Among 13 crystals of the CdI2 type, the aim is to find one whose minimum optical phonon frequency equals 110 cm⁻¹ to within 4 cm⁻¹. Candidates are calculated one after another with r2SCAN in the unnamed code.

The following table reports the mean nearest-neighbour distance of each candidate from earlier calculations.

```
candidate  mean nearest-neighbour distance (Å)
Al2Co                                    2.453
BaSi2                                    2.733
SrSi2                                    2.674
Mo2C                                     2.111
V2B                                      2.098
In2Cu                                    2.706
NbW2                                     2.771
Cu2Ir                                    2.549
Ta2C                                     2.189
Cu2Rh                                    2.542
Cu2Ru                                    2.549
BaSn2                                    3.140
Ti2N                                     2.089
```

For crystals of the CdI2 type, earlier results indicate that the mean nearest-neighbour distance and the minimum optical phonon frequency mostly move in opposite directions: a larger mean nearest-neighbour distance tends to accompany a smaller value of minimum optical phonon frequency. The choice of candidates follows this. First, Mo2C is calculated, giving a minimum optical phonon frequency of 193 cm⁻¹. Because the result is too high, Cu2Ir is calculated next. Its mean nearest-neighbour distance of 2.549 Å is larger, and it yields 91 cm⁻¹. A straight line through the previous two results reaches the target at a mean nearest-neighbour distance of about 2.467 Å. Calculating Al2Co, the closest remaining candidate at 2.453 Å, gives 177 cm⁻¹. The last two results, joined by a straight line, point to a mean nearest-neighbour distance of about 2.528 Å. Cu2Rh, with 2.542 Å, is the closest remaining candidate and gives 99 cm⁻¹. No untried candidate has a mean nearest-neighbour distance between 2.453 Å and 2.542 Å, which is the range that the guiding rule and the results so far indicate for the wanted crystal. The search therefore stops at this point. Its closest result was the value of 99 cm⁻¹ for Cu2Rh.